## Finding a crystal with a chosen transverse speed of sound among crystals that contain cobalt

Question: which of 11 crystals that contain cobalt has a transverse speed of sound of 3.0 km/s, within 0.1 km/s? The transverse speed of sound is calculated one candidate at a time with MACE-MPA-0 in MACE 0.3.16.

Candidates with their known mean atomic mass:

| candidate | structure | mean atomic mass (u) |
|---|---|---|
| CoRu3Si2Ge2 | Pm | 70.45 |
| Co2AgIr | Pmm2 | 104.49 |
| NaLiCo2O4 | P2/m | 26.47 |
| Co4Ni3Cu | P-4m2 | 59.42 |
| CoCu | I4_1/amd | 61.24 |
| TiCo6Si3Ge3 | P3m1 | 54.12 |
| Zr4CoIr3Sb4 | P-43m | 123.96 |
| Co3NiRh | Imm2 | 67.68 |
| Co7Cu | P4/mmm | 59.51 |
| Co2Pt5IrSi8 | Cm | 94.39 |
| CoNiRuSi6 | P3m1 | 43.02 |

For crystals that contain cobalt, earlier results link mean atomic mass and transverse speed of sound: where the mean atomic mass is higher, the transverse speed of sound is mostly lower. This sets the order of the search. Run 1, Co2AgIr: 2.2 km/s. Too low, so a crystal with a lower mean atomic mass is next: Co4Ni3Cu (mean atomic mass 59.42 u). It gives 3.4 km/s. Drawing a straight line through the last two results gives about 74.44 u for the mean atomic mass. Of those left, CoRu3Si2Ge2 (70.45 u) is nearest: 3.4 km/s. Too high. Co2Pt5IrSi8, whose mean atomic mass is 94.39 u, is higher in mean atomic mass and gives 2.7 km/s. After four runs, no crystal was found. The search rule and the results point to a mean atomic mass from 70.45 u to 94.39 u. No remaining candidate lies in that window. Closest so far: Co2Pt5IrSi8, with 2.7 km/s.